### Selecting from point defects in crystals that contain mercury by change in volume per atom

The question is which of 8 point defects in crystals that contain mercury has a change in volume per atom of 1.92 %, within 0.10 %. The change in volume per atom is calculated with r2SCAN+SOC in the unnamed code, one candidate at a time. For each candidate the distance to the site's neighbours is known from earlier calculations and appears in the following table.

```json
[
  {"candidate": "ZnHgSn2Sb4", "crystal structure": "I-4", "defect": "12.5% Tl", "mean distance to neighbours (Å)": 2.88},
  {"candidate": "MgZn2Hg2Te5", "crystal structure": "I-4m2", "defect": "Al-doped, cell of 50 atoms", "mean distance to neighbours (Å)": 2.66},
  {"candidate": "CdHgTeS", "crystal structure": "P-4m2", "defect": "25% Ga", "mean distance to neighbours (Å)": 2.50},
  {"candidate": "Cu2HgSiTe4", "crystal structure": "I-42m", "defect": "In-doped, cell of 40 atoms", "mean distance to neighbours (Å)": 2.78},
  {"candidate": "HgS", "crystal structure": "zinc blende", "defect": "6.25% Cl", "mean distance to neighbours (Å)": 2.90},
  {"candidate": "Cu2HgSnTe4", "crystal structure": "I-42m", "defect": "Bi-doped, cell of 32 atoms", "mean distance to neighbours (Å)": 3.07},
  {"candidate": "Cu2HgGeS4", "crystal structure": "Pmn2_1", "defect": "Si-doped, cell of 32 atoms", "mean distance to neighbours (Å)": 2.15},
  {"candidate": "Cd3Hg2SeS4", "crystal structure": "I-4m2", "defect": "Sb-doped, cell of 30 atoms", "mean distance to neighbours (Å)": 2.65}
]
```

The choice is guided by earlier results for point defects in crystals that contain mercury, in which the change in volume per atom is mostly larger where the distance to the site's neighbours is larger.

Starting with Al-doped MgZn2Hg2Te5, the result is 0.28 %.

This result is too low, so a crystal with a larger distance to the site's neighbours is taken next: Bi-doped Cu2HgSnTe4, with a distance to the site's neighbours of 3.07 Å. It gives 2.32 %.

A straight line through the two latest results suggests a distance to the site's neighbours near 2.99 Å. The remaining crystal closest to it is HgS with 6.25% Cl (2.90 Å), with a result of 1.93 %.

This crystal is therefore the one sought, found after three runs.